Here the goal is a substitution energy of 0.84 eV, to within 0.10 eV, and the candidates are 13 bismuth-doped crystals. Using SevenNet-0+D3(BJ) in SevenNet, we calculate them one at a time.

The table below collects the change in volume per atom of each candidate, taken from earlier calculations.

| candidate | crystal structure | defect | change in volume (%) |
|---|---|---|---|
| ZnCd5Se6 | R3 | Bi-doped, cell of 24 atoms | 1.782 |
| Ga3Se2S | P3m1 | Bi-doped, cell of 36 atoms | 2.540 |
| ZrSnSe4 | P-3m1 | Bi-doped, cell of 24 atoms | −1.662 |
| Mg7ZnS8 | Cmmm | Bi-doped, cell of 48 atoms | 2.162 |
| SiS2 | P2_1/c | Bi-doped, cell of 36 atoms | 3.581 |
| Ga4TeSeS2 | P3m1 | Bi-doped, cell of 32 atoms | −0.595 |
| ZrHfS4 | C2/m | Bi-doped, cell of 36 atoms | 1.613 |
| Si2Ge2SnC | P3m1 | Bi-doped, cell of 24 atoms | 2.361 |
| TiSn2Se3S3 | P3m1 | Bi-doped, cell of 36 atoms | 1.002 |
| TiSnSe4 | P3m1 | Bi-doped, cell of 24 atoms | 1.074 |
| GaIn3TeSe3 | P3m1 | Bi-doped, cell of 32 atoms | 2.046 |
| WMo3S8 | Imm2 | Bi-doped, cell of 24 atoms | 7.807 |
| SiC | I-4m2 | Bi-doped, +0.5% biaxial strain in the (001) plane, cell of 32 atoms | 3.065 |

Earlier results for bismuth-doped crystals offer a useful guide: those with a larger change in volume per atom mostly have a higher substitution energy as well.

The search begins with Bi-doped Mg7ZnS8, giving 3.35 eV. The value lies above the target. A crystal with a smaller change in volume per atom should help, so Bi-doped ZrSnSe4 (−1.662 %) is next, giving 0.67 eV. The last two results, joined by a straight line, reach the target at a change in volume per atom of about −1.419 %. Among the remaining crystals, Bi-doped Ga4TeSeS2 is nearest with −0.595 %, giving 0.79 eV. This crystal fits the target of 0.84 eV, and the search ends here.